This search looks for a crystal with a minimum direct gap of 1.6 eV, within 0.1 eV, among 14 crystals of three elements. Each candidate is calculated separately with r2SCAN+D4 as implemented in VASP 6.6.1. The volume per atom of each candidate is known from earlier calculations and is listed below.

| candidate | structure | volume per atom (Å³) |
|---|---|---|
| GaAlAs2 | P-4m2 | 22.6 |
| La2Te2S | R-3m | 35.9 |
| InSbSe3 | R3m | 26.5 |
| GaTlS2 | P3m1 | 24.3 |
| LiSbO3 | R-3 | 11.1 |
| AgBiO2 | R-3m | 18.2 |
| AgInTe2 | I-42d | 33.6 |
| Al4PN3 | Cm | 12.5 |
| Ga2InP3 | P6_3mc | 21.8 |
| MgH2O2 | P-3m1 | 7.8 |
| In2Se2S | P3m1 | 25.0 |
| Mg3Te2Se | P3m1 | 30.7 |
| Cd2TeSe | R3m | 31.7 |
| InAlSb2 | P-4m2 | 31.9 |

Earlier results show that for crystals of three elements the minimum direct gap is mostly smaller when the volume per atom is larger. The choice of candidates follows this trend. Starting with Mg3Te2Se, the calculated minimum direct gap is 2.5 eV. Since the value exceeds the target, the search moves to a larger volume per atom and takes La2Te2S (35.9 Å³). Its result is 1.5 eV. The value is within the tolerance of the target, so this is the crystal that was looked for, and two runs were needed.